This section looks for the strain along [100] under uniaxial stress that gives BaSrIn2O5 (Cc) a volume per atom of 16.815 Å³, within 0.004 Å³. All runs use PBE in the unnamed plane-wave code. Calculations are available only at 0, +0.5, +1 and +1.5 %.

At 0 %, the first run gives 16.788 Å³. A result that is too low calls for a change of setting. The change is chosen because stretching a crystal usually gives it more volume. +1 % is taken next. It yields 16.843 Å³.

The straight line through the last two points gives +0.49 %. The nearest possible setting is +0.5 %. There the value is 16.816 Å³. The target of 16.815 Å³ is reached within the tolerance. The search ends after three runs.